Exercise: which of 11 crystals that contain cobalt has a density of 11.11 g/cm³, within 0.20 g/cm³? The density is calculated with SevenNet-0 in SevenNet, one candidate at a time. The table below lists the mean atomic mass of each candidate, known in advance.

| candidate | mean atomic mass (u) |
|---|---|
| ZrCoAs (P4_2/mmc) | 75.03 |
| MnCoAs4 (P2/m) | 68.93 |
| Co2Cu4PtRu (P4mm) | 83.53 |
| CoPtRu2Si8 (R-3m) | 56.74 |
| Na3CoF6 (Fm-3m) | 24.19 |
| Co2CuS4 (spinel) | 44.24 |
| Mn2Co4PbSb (P4/mmm) | 84.32 |
| Fe2Co2Ni (C2/m) | 57.65 |
| Co3Ni3Pd (R3m) | 65.61 |
| Co3Ni3Mo2 (P4mm) | 68.10 |
| Co2NiSi6 (I4/mmm) | 38.34 |

For crystals that contain cobalt, earlier results show that those with a higher mean atomic mass mostly have a higher density, so the choice follows mean atomic mass.

The search begins with Co2NiSi6, giving 4.90 g/cm³.

The result is below the target, so we move to a higher mean atomic mass and take Co2Cu4PtRu, at 83.53 u. Result: 11.19 g/cm³.

This is the crystal sought, found after two runs.